Finding a crystal with the wanted mean nearest-neighbour distance among crystals of space group Cmmm

The question: which of 9 crystals of space group Cmmm has a mean nearest-neighbour distance of 2.13 Å, within 0.03 Å? We calculate the mean nearest-neighbour distance with PBE in CP2K, one candidate at a time. We start from the known mean atomic mass of each candidate:

```
candidate,mean atomic mass (u)
Al4CuIr,60.62
TiSi3O8,21.68
Mg5ZnO6,23.57
Ti3SiO8,24.97
Nb2S5,49.44
Zr3SiO8,35.81
Hf3SiO8,57.63
Zr2InCoNi,82.98
SrLiNb2O6,37.64
```

Earlier results give a guide for crystals of space group Cmmm: when the mean atomic mass is higher, the mean nearest-neighbour distance is mostly larger as well.

The first candidate is Nb2S5, and its mean nearest-neighbour distance comes out as 2.39 Å. Above the target, so we choose Zr3SiO8, whose mean atomic mass of 35.81 u is lower, and obtain 1.94 Å. Drawing a straight line through the two latest results, we expect the target near a mean atomic mass of 41.56 u. We take SrLiNb2O6 (37.64 u) and get 2.14 Å. The result for SrLiNb2O6 is 2.14 Å, which meets the target of 2.13 Å, and we stop after three runs.